Target lattice parameter a for Ga2In6Te3Se5 (Pm): search over the share of In replaced by Al

This page records a search for the share of In replaced by Al that gives Ga2In6Te3Se5 (Pm) a lattice parameter a of 7.034 Å, within 0.003 Å. All runs were made with MACE-MPA-0+D3(BJ) in MACE. Only the settings 0, 16.7, 66.7, 83.3 and 100 % can be used for the runs.

A first run at 100 % gives 6.720 Å.

Too low a value was returned by the first run, made at an extreme setting. This left settings on a single side, of which 66.7 % was taken next. It gave 6.845 Å.

About 16 % is obtained as a linear estimate from the last two runs. 16.7 % is the nearest setting available, and 7.034 Å is found there.

With this, the target of 7.034 Å is met within the tolerance, and the search is ended.